At which strain along [100] under uniaxial stress does the minimum direct gap of Ga3InO6 (Cm) reach 1.728 eV, within 0.004 eV? We answer this with PBE calculations in ABINIT 10.8.3. Runs can be carried out at -3, -2, -1 and 0 % but not in between or beyond these settings.

We start at 0 %, which gives 1.667 eV.

With the first run already at an end of the range and its value too low, there was just one direction left to go. Moving that way to −2 % gave 1.729 eV.

The result falls within the tolerance, which completes the search in two runs.

An interpolation between the runs places the exact value of 1.728 eV at roughly −1.97 %.